**A crystal with a set bulk modulus among crystals of space group P4/mmm that contain platinum**

Which of 9 crystals of space group P4/mmm that contain platinum has a bulk modulus of 228.25 GPa, within 4.00 GPa? The bulk modulus is calculated for one candidate at a time, with SevenNet-l3i5 in SevenNet. Known formation energies from earlier calculations, listed by candidate:

| candidate | formation energy (eV/atom) |
|---|---|
| Fe6CoPt | -0.1680 |
| Fe5Co4Pt | -0.1220 |
| Fe2CoPt | -0.1931 |
| Co2NiPt | -0.0887 |
| Y2ZnPt | -0.8308 |
| NiPt2Sn | -0.3893 |
| Mn2Ni5Pt | -0.1391 |
| Zr2CuPt | -0.5432 |
| CoNi6Pt | -0.0155 |

For crystals of space group P4/mmm that contain platinum, earlier results link formation energy and bulk modulus. A higher formation energy mostly means a higher bulk modulus. The next candidate is chosen on that basis.

Candidate 1 is CoNi6Pt. The calculated bulk modulus is 232.88 GPa.

The value is too high, so the search moves to a lower formation energy. Co2NiPt has -0.0887 eV/atom, and its result is 226.11 GPa.

The target was 228.25 GPa. This crystal meets it. No further candidates are needed.